Task: among 11 films with (11-20) faces, find one with an ionisation energy of 7.00 eV to within 0.10 eV. Candidates are calculated one after another with LAK in VASP. The crystal structures were relaxed beforehand with PBE. From earlier calculations we already know the band gap for every candidate. Here they are:

| candidate | crystal structure | film | band gap (eV) |
|---|---|---|---|
| B2PN(11-20) | R3m | 5.8 Å | 1.57 |
| MgCdTe2(11-20) | R3m | 7.0 Å | 2.31 |
| NaBiTeSe(11-20) | R3m | 8.7 Å | 1.66 |
| LiHF2(11-20) | R-3m | 9.1 Å | 8.17 |
| MgZnSe2(11-20) | R3m | 8.3 Å | 2.98 |
| Al2AsP(11-20) | P3m1 | 9.9 Å | 2.26 |
| SrSnSe2(11-20) | R-3m | 8.8 Å | 1.85 |
| SnPb2Se2S(11-20) | P3m1 | 8.6 Å | 1.31 |
| AlGaInP3(11-20) | P3m1 | 8.0 Å | 1.96 |
| GaAlP2(11-20) | R3m | 5.8 Å | 0.98 |
| Al4InAs2P3(11-20) | R3m | 4.0 Å | 2.56 |

For films with (11-20) faces, past results show band gap and ionisation energy mostly rising together: a larger band gap, a higher ionisation energy. That steers the search.

We started with Al2AsP(11-20). Its ionisation energy comes out at 5.89 eV. Below target. Next is MgZnSe2(11-20), with a larger band gap (2.98 eV). Result: 6.38 eV. Too low, so we chose LiHF2(11-20), with a larger band gap of 8.17 eV. It gives 9.29 eV. Wrapping up the search here. None of the candidates we haven't tried has a band gap between 2.98 eV and 8.17 eV, which is where the results so far and the guiding rule say the wanted crystal should be. MgZnSe2(11-20) came closest with 6.38 eV.